### A target band gap among crystals that contain gallium

The target is a band gap of 1.9 eV, with a tolerance of 0.1 eV, and the candidates are 12 crystals that contain gallium. Their band gap is calculated one by one with SCAN in GPAW. The crystal structures used here had been relaxed beforehand with PBE. The mean atomic mass of every candidate is already known and is listed in the following table.

| candidate | structure | mean atomic mass (u) |
|---|---|---|
| ScGaN2 | R-3m | 35.67 |
| GaP | wurtzite | 50.35 |
| AlGa2Sb3 | Imm2 | 88.62 |
| AlGa4P5 | Imm2 | 46.07 |
| Al2Ga4As3P3 | Cm | 54.21 |
| Al2GaAs3 | P3m1 | 58.08 |
| Al5GaSbP5 | Cm | 40.11 |
| Ta6GaPb | Pm-3 | 170.33 |
| Ga3AlAs4 | Pm | 66.98 |
| Ga8SbP7 | Cm | 56.02 |
| Al2GaSb2As | Pm | 73.69 |
| AlGa2As3 | P3m1 | 65.20 |

Among crystals that contain gallium, earlier results show that those with a higher mean atomic mass mostly have a smaller band gap. This trend guided the choice of candidates. As a starting point, Ga8SbP7 is calculated, giving a band gap of 0.7 eV. Since the result lies below the target, the next candidate should have a lower mean atomic mass. This is ScGaN2, with 35.67 u, and its calculation gives 1.9 eV. The result agrees with the target of 1.9 eV within the tolerance, and the search among the crystals ends here.